The aim was a volume per atom of 21.8 Å³ for ZnS (zinc blende), with a tolerance of 0.3 Å³, reached by varying the share of Zn replaced by Cd. All runs were done in Quantum ESPRESSO at the PBEsol level. Runs were available for 0, 25, 50, 75 and 100 %, and only for these.

The first run, at 25 %, gave 20.5 Å³. Since the result was too low and a single run gave no direction, a second run followed at 75 %. The result was 23.3 Å³. The straight line through the last two points crossed the target at about 48 %. At 50 %, the nearest setting, the result was 21.8 Å³. Since this met the target within the tolerance, the search was complete after three runs.